LAK calculations in VASP are used to find the strain along [0001] under uniaxial stress that gives GaAl3N4 (P3m1) a transverse strain of -0.27 %. A result within 0.03 % counts as a match. The settings that can be computed are -1.6, -0.8, +0.8 and +1.6 %.

The first calculation is done at -1.6 %. It gives 0.30 %. So far the result is too high. Since a crystal that is stretched in one direction usually shrinks across it, the search moves to +0.8 %. The value there is -0.15 %. A linear estimate from the last two runs puts the target near +1.44 %. The run is made at +1.6 %, the closest available setting. The result is -0.29 %. The result meets the target within the tolerance. No further runs are needed.